# Strain along [0001] under uniaxial stress required for a given maximum zone-centre phonon frequency without LO shift of BN (wurtzite)

Target: a maximum zone-centre phonon frequency without LO shift of 1121 cm⁻¹ for BN (wurtzite), within 2 cm⁻¹. Variable: strain along [0001] under uniaxial stress. Method: PBEsol+D3(BJ) in VASP 6.6.1. The settings at which a run can be performed are -3, -1.5, 0, +1.5 and +3 %, and no intermediate values are available.

The first run, at -3 %, gives 1156 cm⁻¹.

The first run used the outermost setting and gave a value that is too high. Only settings on one side remain, so the next run uses 0 %. It gives 1125 cm⁻¹.

The direction was right, the step too short. A run at +1.5 % gives 1114 cm⁻¹.

Neither 0 % nor +1.5 % reaches the tolerance, although the target of 1121 cm⁻¹ lies between their results and the two settings are neighbours. The search therefore ends without a match. Closest: 0 %, with 1125 cm⁻¹. By linear interpolation, the target would be reached at about +0.5 %.